Searching crystals that contain indium for a given bulk modulus

The search covers 12 crystals that contain indium. Target: a bulk modulus of 125.53 GPa, within 5.00 GPa. Each candidate is calculated in turn, with PBE in SIESTA.

Known values of the mean nearest-neighbour distance, from earlier calculations, are as follows:

| candidate | mean nearest-neighbour distance (Å) |
|---|---|
| In2BSb2As (P3m1) | 2.50 |
| Ga3InB (Pm-3m) | 2.46 |
| AlIn2AsP2 (I-4m2) | 2.52 |
| InAlSb2 (R3m) | 2.74 |
| LiInSe2 (R-3m) | 2.81 |
| InCd3 (Cu3Au type) | 3.22 |
| YIn2N3 (Immm) | 2.37 |
| Cs2ScInBr6 (Fm-3m) | 2.98 |
| Li3In (Fm-3m) | 2.88 |
| InCuO2 (P6_3/mmc) | 1.95 |
| In2Pt (antifluorite) | 2.82 |
| ScInN2 (R-3m) | 2.29 |

For crystals that contain indium, mean nearest-neighbour distance and bulk modulus tend to move in opposite directions. Earlier results show a larger mean nearest-neighbour distance mostly paired with a lower bulk modulus. This steers the choice.

The opening candidate, ScInN2 (R-3m), yields 175.71 GPa. The result is too high. Next is InAlSb2, with a larger mean nearest-neighbour distance (2.74 Å). It gives 43.10 GPa. A straight line through the last two results puts the target at a mean nearest-neighbour distance of about 2.46 Å. Of the remaining candidates, Ga3InB comes nearest, at 2.46 Å. It gives 57.73 GPa. The result is too low. Next is YIn2N3, with a smaller mean nearest-neighbour distance (2.37 Å). It gives 150.00 GPa. The target of 125.53 GPa was not reached. The results point to a mean nearest-neighbour distance between 2.37 Å and 2.46 Å for the wanted crystal. This follows from the rule that guided the search. No untried candidate has a mean nearest-neighbour distance in that window. The best result was 150.00 GPa, for YIn2N3.